The aim was to find, among 15 crystals that contain gallium, one whose formation energy is -1.860 eV/atom to within 0.100 eV/atom, calculating candidates one after another with optB88-vdW in SIESTA 5.4.2. The mean nearest-neighbour distance of every candidate is available from earlier calculations and is collected here.

```
candidate    structure  mean nearest-neighbour distance (Å)
LuAlGa2Se6          R3                               2.5673
La6GaIn8Ge        I4/m                               3.0494
AlGa2AsP2         P3m1                               2.4196
AlGaCu6           Pmm2                               2.5884
LuAlGa2S6           R3                               2.4103
LuAlGa2O6           R3                               1.9676
Ga2In2SbAs3        R3m                               2.5978
AlGaInN3          C2/m                               2.1384
Ga2In4TeSe5         Cm                               2.6478
Sr2NbGaO6        Fm-3m                               2.1557
GaIn3O6             R3                               2.0795
GaInP2            P3m1                               2.4545
GaSbTeSe2           Cm                               2.7845
NbGaO4           P-4m2                               1.9511
Ga2TeSe             Cm                               2.5412
```

In earlier results for crystals that contain gallium, the formation energy was mostly higher where the mean nearest-neighbour distance was larger. The search uses this as a guide.

A first calculation for Ga2TeSe yields a formation energy of -0.486 eV/atom. The result exceeds the target, so the next choice was AlGaInN3, with its smaller mean nearest-neighbour distance of 2.1384 Å. It gives -0.508 eV/atom. This is too high, so we turned to a crystal with a smaller mean nearest-neighbour distance: NbGaO4, whose mean nearest-neighbour distance is 1.9511 Å, gives -2.506 eV/atom. The last two results, taken on a straight line, call for a mean nearest-neighbour distance near 2.0117 Å, and the best match remaining, LuAlGa2O6 with 1.9676 Å, gives -2.736 eV/atom. With LuAlGa2O6 the value moved the wrong way, so the mean nearest-neighbour distance is not the only factor at work, and we carried on with the remaining candidates. Since the result is too low, we chose GaIn3O6, whose mean nearest-neighbour distance is larger at 2.0795 Å, and obtained -1.902 eV/atom. The target, -1.860 eV/atom, is thus matched within the tolerance, and the search ends with this crystal after five runs.